## Sb2SeS2 (single layer): finding the right biaxial strain in its plane for a target electron affinity

So for Sb2SeS2 (single layer), we're looking for the biaxial strain in its plane where the electron affinity comes out at 4.13 eV, within 0.02 eV. The runs are HSE06@PBE, done in GPAW. One thing to know: the crystal structures came from an earlier relaxation with r2SCAN. We can't pick any setting we like. We can run at -1.5, 0, +1.5 and +3 %, and only there.

Let's begin at 0 %. We get 4.01 eV. The value is too low. To see which way it moves, we need a second run. At +3 % it's 4.25 eV. The straight line through the last two results reaches the target near +1.5 %. So next is +1.5 %, the closest we have. That gives 4.14 eV. That is within the tolerance. We stop here.